For TaNbO4 (Cmmm), the question was which pressure would bring the lattice parameter c to 2.860 Å, within 0.004 Å. Runs with SevenNet-0 in SevenNet were made to settle it. Calculations were limited to the settings 0, 4, 8 and 12 GPa.

Starting at 0 GPa, we found 2.938 Å. Given a value that was too high, and given that pressure usually shortens the lattice parameters, the search moved to 4 GPa. The calculation returned 2.910 Å. From the last two runs, a linear estimate put the target at about 11.1 GPa. The nearest setting we could use was 12 GPa. It gave 2.862 Å. This was within the tolerance of the target, and the search ended after three runs.

Each of the runs above appears in the table below, listed in the order of calculation.

| pressure (GPa) | c (Å) |
|---|---|
| 0 | 2.938 |
| 4 | 2.910 |
| 12 | 2.862 |